Tuning the band gap of AlGaIn2N4 (Pc) through the biaxial strain in the (001) plane

This page records a search for the biaxial strain in the (001) plane that gives AlGaIn2N4 (Pc) a band gap of 0.82 eV, within 0.01 eV. All runs were made with PBE in CP2K 2026.2. Only the settings -1.6, -0.8, 0, +0.8 and +1.6 % can be used for the runs.

At 0 %, a value of 0.77 eV is found in the first run. This is too low, and with one run it is not yet known which way to go. A second run is made at −1.6 %, giving 0.85 eV.

The last two runs are joined by a straight line, which meets the target at about −1.00 %. The nearest setting, −0.8 %, gives 0.82 eV. The search ends at −0.8 %, where 0.82 eV is obtained, after three runs.